**Matching a target formation energy among crystals of space group I-42d**

Among 9 crystals of space group I-42d, we look for a crystal whose formation energy equals -1.27 eV/atom within 0.05 eV/atom. Each candidate is calculated in turn with SevenNet-l3i5 in SevenNet. We collect the volume per atom of the candidates, taken from earlier calculations, in the following table.

| candidate | volume per atom (Å³) |
|---|---|
| AlAuSe2 | 25.33 |
| GaAgSe2 | 25.86 |
| ZnSiAs2 | 22.29 |
| CdGeAs2 | 26.38 |
| SiS2 | 23.31 |
| SiTe2 | 35.87 |
| AlCuO2 | 11.37 |
| AlCuSe2 | 22.20 |
| CdSiSb2 | 31.37 |

The choice follows a trend from earlier results for crystals of space group I-42d: those with a larger volume per atom mostly show a higher formation energy.

A first calculation for SiS2 gives -0.64 eV/atom. Being above the target, this points to a crystal with a smaller volume per atom, and AlCuO2, at 11.37 Å³, yields -1.86 eV/atom. Since the result is too low, the next candidate has a larger volume per atom. For AlCuSe2 (22.20 Å³), we obtain -0.64 eV/atom. Search terminated without result. From the results so far and the search rule, the sought crystal should have a volume per atom between 11.37 Å³ and 22.20 Å³. None of the untried candidates falls in this interval. Closest value obtained: -1.86 eV/atom, for AlCuO2.